Task: set the pressure so that the maximum zone-centre phonon frequency without LO shift of H2C6S2I2O (P-1) is 3142.04 cm⁻¹, within 2.00 cm⁻¹. Method: rVV10. Program: the unnamed code. The available settings are 0, 1.5, 3 and 4.5 GPa. No other setting can be run.

First run at 3 GPa. Result: 3167.18 cm⁻¹. Too high. With one run, the way to go is unclear. The second run, at 0 GPa, gives 3142.57 cm⁻¹. This is within the tolerance. The search ends.